This section determines the share of Zr replaced by Hf at which the volume per atom of Zr3TiO8 (P-43m) equals 10.86 Å³ to within 0.01 Å³, using PBE calculations in VASP 6.6.1. Within the present scheme, calculations are possible exclusively at 0, 33.3, 66.7 and 100 %.

At 33.3 %, the first calculation yields 11.03 Å³. The value exceeds the target. Since one run does not indicate the direction of change, a second calculation is made at 100 %. It gives 10.86 Å³. With this result inside the tolerance, the search ends.